# Dependence of the mean nearest-neighbour distance of In4TeSeS2 (P3m1) on biaxial strain in the (0001) plane

A search was made for the biaxial strain in the (0001) plane that brought the mean nearest-neighbour distance of In4TeSeS2 (P3m1) to 2.6568 Å, within 0.0006 Å, using calculations with PBE+D3(BJ) in Quantum ESPRESSO. Runs were possible only at the following settings: 0, +0.5, +1 and +1.5 %.

The initial setting was 0 %, for which 2.6524 Å was obtained. The current value was too low, and because stretching a crystal usually moves its atoms apart, the search turned to the side this implied. At +0.5 % the result was 2.6566 Å. As this was within the tolerance, the search stopped at that point.